# Finding the thickness of a film with (11-20) faces at which ZnAlPS (R3m) reaches a set band gap

The aim is to find the thickness of a film with (11-20) faces at which ZnAlPS (R3m) has a band gap of 2.973 eV, to within 0.040 eV. The runs use mTASK in VASP. Before these calculations, the structures were relaxed with HSE06. The settings available for the runs are 5.7, 9.6, 13.4 and 17.2 Å, and no others.

At 13.4 Å, the first result is 3.056 eV. That is too high. One run does not show which way to go, so a second run follows at 17.2 Å. It gives 3.150 eV. Since the step went the wrong way, we run at 9.6 Å on the opposite side and get 2.967 eV. That result is close enough to the target of 2.973 eV, and we stop after three runs.

The runs described above are summarized below in the order they were performed.

<table>
<tr><th>thickness (Å)</th><th>band gap (eV)</th></tr>
<tr><td>13.4</td><td>3.056</td></tr>
<tr><td>17.2</td><td>3.150</td></tr>
<tr><td>9.6</td><td>2.967</td></tr>
</table>